### Which of the crystals that contain selenium has the effective hole mass I am after

I want to find which of 12 crystals that contain selenium has an effective hole mass of 0.37 mₑ, within 0.03 mₑ. I calculate the effective hole mass for one candidate at a time with PBE+D3(BJ) in the unnamed plane-wave code. Here is the minimum direct gap of each candidate, as known from earlier work:

```json
[
  {"candidate": "GaIn2Se3 (P1)", "minimum direct gap (eV)": 0.4},
  {"candidate": "GaInSe2 (P6_3mc)", "minimum direct gap (eV)": 0.4},
  {"candidate": "Al8Se7S (Cm)", "minimum direct gap (eV)": 1.3},
  {"candidate": "NbReSe2S2 (Cm)", "minimum direct gap (eV)": 1.3},
  {"candidate": "Mo3TeSeS4 (Cm)", "minimum direct gap (eV)": 1.3},
  {"candidate": "ZrSeS (P3m1)", "minimum direct gap (eV)": 1.2},
  {"candidate": "In8Se5S3 (Pm)", "minimum direct gap (eV)": 0.5},
  {"candidate": "Al8Se5S3 (Pm)", "minimum direct gap (eV)": 1.2},
  {"candidate": "Sb2TeSeS (R3m)", "minimum direct gap (eV)": 0.5},
  {"candidate": "Al2GaInTeSe3 (Cm)", "minimum direct gap (eV)": 1.1},
  {"candidate": "InBiSe3 (R3m)", "minimum direct gap (eV)": 0.8},
  {"candidate": "Sc2TeSeS (R3m)", "minimum direct gap (eV)": 1.3}
]
```

For crystals that contain selenium, earlier results suggest that when the minimum direct gap is larger, the effective hole mass is mostly larger as well. That guides my next pick.

For GaIn2Se3, the first candidate, the result is 0.14 mₑ.

That is too low, so next is a crystal with a larger minimum direct gap: InBiSe3, at 0.8 eV. It gives 0.40 mₑ.

Good enough: this crystal meets the target, and it took two runs.